Adjusting the thickness of a film with (100) faces to set the surface energy of Ti4MoN5 (C2/m)

We want to find the thickness of a film with (100) faces at which Ti4MoN5 (C2/m) has a surface energy of 2.907 J/m², give or take 0.008 J/m². The runs use PBEsol in the unnamed plane-wave code. We can run the calculation at 4.3, 8.6, 12.9 and 17.2 Å, and at no other setting.

Our starting point is 8.6 Å, which gives 2.956 J/m². This is too high, and one run does not tell us which way to go, so a second run is made at 4.3 Å. It gives 3.072 J/m². The direction was wrong. Going to the other side, to 12.9 Å, gives 2.938 J/m². We need to go further in the same direction, and 17.2 Å gives 2.907 J/m². That is close enough to the target of 2.907 J/m², and the search stops after four runs.

The following table gathers the runs described so far, in the sequence in which they were made.

```
thickness (Å),surface energy (J/m²)
8.6,2.956
4.3,3.072
12.9,2.938
17.2,2.907
```